# Selecting from crystals of four elements by density

I wanted to find which of 12 crystals of four elements has a density of 4.039 g/cm³, within 0.400 g/cm³, calculating the density for one candidate at a time with PBE in CP2K. The table below lists the mean atomic mass of each candidate, which was already known.

```
candidate	mean atomic mass (u)
Ga4In2As3P3 (P1)	69
ZrTaSiGe (Pmn2_1)	93
Zn3Pb5SeS7 (P3m1)	96
Cs2Cd3P2Se (P6/mmm)	93
TiSiPb2O6 (Fm-3m)	59
Mg2SiSnO6 (R3)	29
YAlIn2N4 (P3m1)	50
ScGa2InO6 (P-3m1)	40
MnCo2RuPb2 (P-3m1)	115
TaCrWC (P-3m1)	107
K2NaAlF6 (Fm-3m)	24
LaTiNO2 (Imma)	47
```

I guide the choice by a trend seen in earlier results for crystals of four elements: those with a higher mean atomic mass mostly have a higher density. My first calculation was for TaCrWC. It gave 13.580 g/cm³. To bring the value down, I picked K2NaAlF6, with a lower mean atomic mass (24 u), and got 2.828 g/cm³. By a linear estimate from the last two results, the target corresponds to a mean atomic mass near 33 u. The closest candidate left is Mg2SiSnO6, at 29 u. It gave 4.631 g/cm³. The search closes without a match. Judging by the guiding rule and what I have computed so far, the mean atomic mass of the wanted crystal should be between 24 u and 29 u. Among the candidates I have not yet tried, none lies in this window. The nearest value I obtained was Mg2SiSnO6's, at 4.631 g/cm³.